### Screening films with (110) faces that contain oxygen for a target work function

We sought, among 11 films with (110) faces that contain oxygen, a crystal with a work function of 2.53 eV to within 0.10 eV. Candidates were calculated one after another with PBEsol using VASP 6.6.1.

For each candidate, the mean nearest-neighbour distance is already available from earlier calculations and is given in the table below.

```
candidate      crystal structure                    film  mean nearest-neighbour distance (Å)
Hf2TiC2O(110)             I4/mmm                   6.8 Å                                2.148
Cu2SeO(110)                    –   8 Å, O at the surface                                2.029
CuPtO2(110)                 Pmna                   4.9 Å                                1.899
Cd3Ni2O5(110)                  –  9 Å, Ni at the surface                                1.988
CuAgO4(110)                 Imma                   8.1 Å                                1.827
NiO(110)               rock salt                   8.7 Å                                1.994
IrSnO4(110)               I4_1md                   4.6 Å                                1.959
NaLiO4(110)                 P2/m                   5.1 Å                                1.624
K2Zn6O7(110)            P4_2/mnm                   7.7 Å                                1.993
LaO(110)               rock salt                   9.0 Å                                2.456
FeCoO2(110)               P4/mmm                   8.5 Å                                2.058
```

Earlier results for films with (110) faces that contain oxygen show that those with a larger mean nearest-neighbour distance mostly have a smaller work function. This trend was used to guide the choice among the candidates.

The search started with IrSnO4(110), whose work function comes out as 5.86 eV. As the result exceeds the target, we turned to a crystal with a larger mean nearest-neighbour distance, namely LaO(110) (2.456 Å), which yields 2.55 eV. The result lies within the tolerance, and this crystal is therefore the one sought.